# A crystal with a chosen volume per atom among crystals of space group I4_1/amd

The question was which of 12 crystals of space group I4_1/amd comes to a volume per atom of 31.7 Å³, within 0.8 Å³. I calculated the volume per atom one candidate at a time with r2SCAN in VASP. I started from the known mean atomic mass of each candidate, listed in the table below.

| candidate | mean atomic mass (u) |
|---|---|
| Nb | 92.9 |
| Sr | 87.6 |
| Pb | 207.2 |
| Tl | 204.4 |
| Fe | 55.8 |
| V | 50.9 |
| Co | 58.9 |
| Zn | 65.4 |
| Se | 79.0 |
| As | 74.9 |
| Cd | 112.4 |
| Ni | 58.7 |

For crystals of space group I4_1/amd, earlier results show the mean atomic mass and volume per atom mostly rise together: where the mean atomic mass is higher, the volume per atom is mostly larger as well. That guided the choice. My first choice was V, and its volume per atom turned out to be 13.8 Å³. To bring the value up, the next candidate needed a higher mean atomic mass, so I took Cd (112.4 u), which gave 24.6 Å³. Since the result was below the target, I moved to Tl, with a higher mean atomic mass of 204.4 u, and got 31.6 Å³. That matches 31.7 Å³, so this crystal is the one the search was after.